Among 10 crystals of space group R-3m, one with a minimum direct gap of 0.788 eV within 0.100 eV is sought. The calculations use SCAN in VASP, one candidate at a time. All structures come from an earlier relaxation with PBE. Each candidate comes with a known mean atomic mass, listed here.

```
candidate	mean atomic mass (u)
Cs4NbTlBr12	99
Li4PdPtF12	31
Na4PdPtF12	35
ZnGeN2	42
K4PdPtF12	38
Pb2TeSe	155
Sc5Al2N7	27
ScInN2	47
MgSiN2	20
ZrSiO4	31
```

For crystals of space group R-3m, earlier results indicate that minimum direct gap mostly falls where mean atomic mass is higher. The search uses this to pick candidates.

1. Starting with Li4PdPtF12, the calculation gives 2.175 eV.
2. Since the result is above the target, ScInN2 is chosen next for its higher mean atomic mass of 47 u. Its result is 2.732 eV.
3. Contrary to the rule of thumb, the value for ScInN2 lies further off, so mean atomic mass does not settle everything. The search goes on from here. Since the result is too high, Cs4NbTlBr12 is chosen next for its higher mean atomic mass of 99 u, and it gives 0.815 eV.

This crystal is the one that was looked for, and the search ends here.